This search goes through 9 crystals of two elements, one at a time, until one shows a Debye temperature of 422.5 K within 20.0 K. Method: revTPSS in VASP.

The candidates, with mean nearest-neighbour distance as known from earlier calculations:

| candidate | mean nearest-neighbour distance (Å) |
|---|---|
| InAs (rock salt) | 2.832 |
| ZrN (rock salt) | 2.291 |
| CuI (zinc blende) | 2.595 |
| BeNi (CsCl type) | 2.236 |
| InAs (zinc blende) | 2.650 |
| CsF (rock salt) | 3.023 |
| RbF (rock salt) | 2.845 |
| Sn3As4 (P-43m) | 2.655 |
| Ge3As4 (P-43m) | 2.483 |

For crystals of two elements, earlier calculations found a lower Debye temperature mostly where the mean nearest-neighbour distance is larger. The next candidate is picked on that basis.

First candidate: ZrN, with a Debye temperature of 665.4 K.

That is too high, so the next candidate should have a larger mean nearest-neighbour distance: InAs (zinc blende), with 2.650 Å, which gives 231.1 K.

Linear estimate from the last two results: a mean nearest-neighbour distance of about 2.492 Å. Next is Ge3As4 (2.483 Å), the closest left, with 276.6 K.

Nothing found after three runs. Going by the results and the search rule, the mean nearest-neighbour distance sought lies between 2.291 Å and 2.483 Å. No remaining candidate sits in that interval. The nearest result was that of Ge3As4, 276.6 K.